Screening crystals that contain silicon for a chosen value of the band gap

Among 9 crystals that contain silicon, the aim is to find one with a band gap of 5.9 eV, within 0.2 eV, calculating one candidate at a time with r2SCAN in GPAW. For all candidates, the known mean atomic mass is given in the following table.

| candidate | structure | mean atomic mass (u) |
|---|---|---|
| SiCO4 | I4_1md | 17 |
| Ni3IrSi3Ge | Pm | 66 |
| TiSiO4 | Pmma | 23 |
| MgInSiN3 | Cc | 35 |
| TiPdSi2 | P2_1/m | 53 |
| Zr3Nb5Si8 | Pm | 60 |
| Si9Ge | Cm | 33 |
| Be2SiGeAs2P2 | P1 | 41 |
| TaNb3Si8 | C222 | 57 |

For crystals that contain silicon, earlier results indicate that a higher mean atomic mass usually comes with a smaller band gap. The search uses this as a guide.

1. For Ni3IrSi3Ge, the first candidate, the band gap comes out as 0.0 eV.
2. Next comes TiSiO4, chosen for its lower mean atomic mass of 23 u because the last result was too low, and it yields 3.8 eV.
3. To bring the value up, the next candidate is SiCO4, whose mean atomic mass is lower at 17 u. The result is 6.0 eV.

The tolerance is satisfied, which identifies this crystal as the one the search was looking for.